This entry records the search for the pressure at which the mean nearest-neighbour distance of Ag (bcc) reaches 2.8060 Å, within 0.0040 Å. Each run is an r2SCAN-L calculation performed in VASP. Calculations are available only at the following settings: 0, 2.5, 5, 7.5 and 10 GPa.

Starting at 0 GPa, the value obtained is 2.8520 Å.

So far the result is too high. It is known that pressure usually brings the atoms closer together. The search therefore moves to 2.5 GPa, which yields 2.8274 Å.

The straight line defined by the last two runs meets the target at approximately 4.7 GPa. The next run is therefore made at 5 GPa, the nearest available setting, giving 2.8062 Å.

This value meets the target of 2.8060 Å within the tolerance, which concludes the search.